This search covers 11 crystals that contain titanium. The target is a mean nearest-neighbour distance of 2.1853 Å, within 0.0200 Å. We run MACE-MPA-0 in MACE for one candidate at a time.

The mean atomic mass of each candidate is already known. It is listed below.

| candidate | structure | mean atomic mass (u) |
|---|---|---|
| La3TiAl2O9 | P4/mmm | 44 |
| BaSrHfTiO6 | P4/nmm | 55 |
| Hf2Ti3CN4 | R3m | 57 |
| TiSnO4 | Pmma | 38 |
| TiSn3S8 | R-3m | 55 |
| Sc2TiO5 | Cmc2_1 | 27 |
| HfTi2NbN4 | P2/m | 53 |
| ZrTiPb2O6 | I4mm | 65 |
| Ti5C2N3 | Immm | 31 |
| HfTiSi4 | C2/m | 56 |
| ZrTiN2 | P4/nmm | 42 |

Among crystals that contain titanium, the mean nearest-neighbour distance is mostly larger where the mean atomic mass is higher. This is known from earlier results. We choose candidates with it in mind.

The search begins with HfTi2NbN4, which gives 2.1579 Å. Too low. We move to a higher mean atomic mass and choose BaSrHfTiO6, whose mean atomic mass is 55 u. The result is 2.1743 Å. So this crystal is the one we wanted. We stop.